Calculations with PBE+D3(BJ), carried out in GPAW, are used to find the share of Se replaced by Te at which Se (P3_221) has a lattice parameter a of 4.0510 Å, to within 0.0040 Å. At settings other than 0, 1.85, 3.7 and 5.56 %, no runs could be done.

The calculation at 3.7 % serves as a starting point and gives 4.0659 Å. The value lies above the target. To establish the direction of change, a further run is made at 0 %, which yields 4.0440 Å. A straight line fitted through the two latest points meets the target near 1.2 %. The closest setting available, 1.85 %, yields 4.0617 Å. Between the adjacent settings 0 % and 1.85 % the result passes the target of 4.0510 Å without either value lying within the tolerance. The nearest result is that of 0 %, 4.0440 Å. Interpolating linearly, the target would be reached at about 0.7 %.